Search log for SiHCl2 (P2_1/c): which strain along [001] under uniaxial stress gives a volume per atom of 22.374 Å³, with a tolerance of 0.007 Å³? Each point is an rVV10 calculation in the unnamed plane-wave code. Runs can be done at 0, +0.5, +1 and +1.5 % only.

A first run is made at 0 % and gives 22.299 Å³. Because stretching a crystal usually gives it more volume, a value that is too low means stepping toward +0.5 %. Result: 22.325 Å³. Fitting a straight line to the last pair of runs points to about +1.44 %. At +1.5 %, the nearest setting on offer, the result is 22.390 Å³. The target lies between the results at +0.5 % and +1.5 %, so the next run is at +1 %, between the two. It gives 22.356 Å³. Between the neighbouring settings +1 % and +1.5 % the result passes 22.374 Å³, but neither run lands within tolerance. Best available is +1.5 % (22.390 Å³). Interpolating linearly gives about +1.26 %.